This memo tracks a search over 12 crystals that contain iron. Target density: 13.42 g/cm³, within 0.10 g/cm³. Runs use MACE-MPA-0 in MACE, one crystal at a time. Candidates and their known mean atomic mass:

| candidate | structure | mean atomic mass (u) |
|---|---|---|
| Zr2FePt3 | R-3m | 137.26 |
| ScTi2FeO6 | R3 | 29.25 |
| Al2FeCoAs2 | R-3m | 53.10 |
| CrFeO3 | R3c | 31.17 |
| Fe2CoNi | P2/m | 57.33 |
| Al4FeHgSe8 | F-43m | 71.15 |
| V2FeRu | P4/mmm | 64.70 |
| Fe6Ge2B | P-62m | 54.57 |
| Fe9NiPd2 | P4/mmm | 64.51 |
| FeMo6Se8 | R-3 | 84.22 |
| VMnFe4 | P-6m2 | 54.88 |
| MnFe4Co3 | Cmmm | 56.89 |

The choice follows a trend seen in earlier results. For crystals that contain iron, those with a higher mean atomic mass mostly have a higher density.

1. Start: CrFeO3, with a density of 4.95 g/cm³.
2. The result is below target. We move to a higher mean atomic mass and pick Zr2FePt3 (137.26 u). Result: 13.36 g/cm³.

This is the crystal that was looked for. The search ends after two runs.